# Biaxial strain in the (10-10) plane and the maximum zone-centre phonon frequency without LO shift of MoP (WC type)

The task is to find the biaxial strain in the (10-10) plane at which MoP (WC type) has a maximum zone-centre phonon frequency without LO shift of 408 cm⁻¹, to within 1 cm⁻¹. Calculations with PBE, run in VASP 6.6.1, are used for this. Calculations are available only at the following settings: -3, -2, -1 and 0 %.

The search starts at -2 %. The result there is 417 cm⁻¹. This is too high. One run does not show which direction to take, so a second run is made at -3 %, giving 425 cm⁻¹. From a linear estimate based on the last two runs, the target should be reached at roughly -0.9 %. The nearest available setting is -1 %, so the next run is made there. It gives 408 cm⁻¹. This agrees with the target of 408 cm⁻¹ to within the tolerance, which ends the search after three runs.